Which biaxial strain in the (001) plane gives V5SiB2 (I4/mcm) a volume per atom of 11.319 Å³, within 0.030 Å³? Runs with r2SCAN in VASP settle this. We may carry out runs at -2, -1, 0, +1 and +2 % and at no intermediate or additional settings.

We start at 0 % and obtain 11.093 Å³.

The value so far is too low. Since stretching a crystal usually gives it more volume, the next setting to try is +2 %, which gives 11.419 Å³.

A straight line through the last two runs reaches the target at about +1.4 %. The nearest available setting is +1 %, which gives 11.255 Å³.

So no available setting reaches 11.319 Å³ within the tolerance: +1 % and +2 % are neighbours whose results lie on either side of it. We settle on +1 %, the closer of the two, with 11.255 Å³. By linear interpolation the target corresponds to about +1.4 %.